## Finding the biaxial strain in the (010) plane that gives AlGa3O6 (Cm) a chosen band gap

For AlGa3O6 (Cm), the question is which biaxial strain in the (010) plane brings the band gap to 2.699 eV within 0.008 eV. Calculations with PBEsol in VASP were used to find out. It should be said that runs could only be carried out at -1.5, -1, -0.5 and 0 %, and no intermediate settings were considered.

A first run was made at -1.5 %, and the result is 2.794 eV.
The first run used the setting at one end of the available range, and the value it gave was too high. This meant that only the settings on one side of it were left to try, so the next run used -1 %, which gave 2.753 eV.
A straight line through the last two runs reaches the target at about -0.34 %. The nearest available setting is -0.5 %, which gives 2.696 eV.
This is within the tolerance, so the search ended here.